This entry records a search among 15 crystals of two elements for one with a density of 5.817 g/cm³, within 0.400 g/cm³. Candidates are calculated one after another with BLYP, using VASP 6.6.1.

For each candidate, the mean atomic mass is known in advance:

```
candidate	structure	mean atomic mass (u)
KF	rock salt	29
Ta3Cu	I4/mmm	152
BeS	zinc blende	21
InPd	rock salt	111
InPd	CsCl type	111
MgS	wurtzite	28
CdS	wurtzite	72
TiSi2	P6/mmm	35
AlNi	CsCl type	43
InAs	wurtzite	95
HfO2	rutile	70
Al2Cu	P4/mmm	39
LaTe	rock salt	133
MgO2	Pa-3	19
AuW	zinc blende	190
```

Among crystals of two elements, a higher mean atomic mass has mostly gone with a higher density in earlier results. The search uses this to pick the next candidate.

TiSi2 is tried first and gives 3.829 g/cm³.

The value is below the target. The next candidate has a higher mean atomic mass: HfO2, at 70 u, which gives 8.948 g/cm³.

Drawing a straight line through the two latest results gives a mean atomic mass of about 49 u. AlNi, with 43 u, is the nearest of those remaining and gives 5.695 g/cm³.

This is the crystal being sought, so the search ends here.